Here the task is to find, among 13 films that contain niobium, a crystal whose density of states near the Fermi level is 0.332 states/eV per atom, with a tolerance of 0.020 states/eV per atom. Each candidate is calculated separately with r2SCAN, running VASP 6.6.1.

Here is the mean nearest-neighbour distance of each candidate, as found in earlier calculations.

| candidate | crystal structure | film | mean nearest-neighbour distance (Å) |
|---|---|---|---|
| Ta2NbC3(10-10) | P-3m1 | 10.9 Å | 2.119 |
| Nb2CN(100) | Imm2 | 8.9 Å | 2.144 |
| NbSiC2(11-20) | R3m | 9.6 Å | 1.907 |
| NbW(010) | Cmme | 4.5 Å | 2.666 |
| Nb2Mo3(100) | C2/m | 19.4 Å | 2.673 |
| Nb2PC(11-20) | P6_3/mmc | 6.5 Å | 2.231 |
| NbAlN2(11-20) | R-3m | 5.8 Å | 1.965 |
| NbWSi4(100) | Cmmm | 9.1 Å | 2.577 |
| Ta2NbSi6(001) | C222 | 6.6 Å | 2.600 |
| Nb6C5N(10-10) | P-31m | 9.2 Å | 2.145 |
| ZrNb2CN2(010) | Immm | 4.5 Å | 2.158 |
| Nb3Al8(100) | C2/m | 13.8 Å | 2.698 |
| Nb3MoCN2(100) | I4mm | 4.4 Å | 2.112 |

Earlier results for films that contain niobium show that those with a larger mean nearest-neighbour distance mostly have a higher density of states near the Fermi level. I use this to guide my choice.

My first choice is Nb6C5N(10-10), with a result of 0.540 states/eV per atom.

That is too high, so I turn to a crystal with a smaller mean nearest-neighbour distance: NbSiC2(11-20), at 1.907 Å. It gives 0.282 states/eV per atom.

A straight line through the last two results puts the target at a mean nearest-neighbour distance of about 1.953 Å. Of the crystals left, NbAlN2(11-20) comes nearest, at 1.965 Å, and it gives 0.333 states/eV per atom.

This is near enough to 0.332 states/eV per atom, and I take this crystal as the one sought.